We search 10 crystals that contain fluorine for a volume per atom of 18.745 Å³, with a tolerance of 0.400 Å³, calculating one candidate at a time with LDA in GPAW 26.7.0. The mean atomic mass needs no calculation, as it is known for all candidates. It is shown in the table below.

```
candidate                  mean atomic mass (u)
CsPbF3 (cubic perovskite)                  79.4
Cs2InTlF6 (Fm-3m)                          69.9
PbClF (P4/nmm)                             87.2
Cu2Ag2PF (P4mm)                            65.5
NaZnCO3F (P-6m2)                           23.9
RbCuF3 (cubic perovskite)                  41.2
SnF4 (I4/mmm)                              38.9
CsPbBr2F (P4/mmm)                         103.8
RbNaPb2F6 (P4/mmm)                         63.7
BaZnAsF (P4/nmm)                           74.2
```

For crystals that contain fluorine, previous calculations suggest that the mean atomic mass and the volume per atom tend to rise together. We choose the next candidate on that basis. First, RbCuF3 is calculated, giving a volume per atom of 12.688 Å³. Too low. A higher mean atomic mass should help, so Cu2Ag2PF is next, with a mean atomic mass of 65.5 u. It gives 14.439 Å³. This is too low, so the next candidate should have a higher mean atomic mass: PbClF, with 87.2 u. It gives 18.896 Å³. This crystal meets the requirement, so no further candidates need to be checked.